**WMoSe2S2 (Cm): solving for the strain along [001] under uniaxial stress at a wanted effective hole mass**

The aim is the strain along [001] under uniaxial stress at which WMoSe2S2 (Cm) has an effective hole mass of 0.682 mₑ (tolerance 0.004 mₑ). Runs were done with PBE+D3(BJ) in GPAW. There are no runs outside 0, +1.2, +2.4 and +3.6 %, so intermediate settings cannot be checked.

First run, at 0 %: 0.764 mₑ.

Too high at the extreme setting means the remaining settings are all on one side. The next run uses +1.2 % and returns 0.736 mₑ.

A straight-line estimate through the last two runs gives about +3.5 %. Running the nearest setting, +3.6 %, yields 0.682 mₑ.

That is within the tolerance of the target, so the search stops here after three runs.